## Strain along [0001] under uniaxial stress as a control on the density of CaLu2ZrCu4 (R-3m)

We search for the strain along [0001] under uniaxial stress that brings the density of CaLu2ZrCu4 (R-3m) to 7.79 g/cm³, with a tolerance of 0.01 g/cm³. Each run uses MACE-MPA-0 in MACE. The calculations can be set up for the following settings and no others: -1.5, -0.75, 0, +0.75 and +1.5 %.

The first run, at −0.75 %, gives 7.76 g/cm³. The value so far is too low. Since stretching a crystal usually lowers its density, the next run uses −1.5 %. It gives 7.79 g/cm³. This falls within the tolerance. The search is complete after two runs.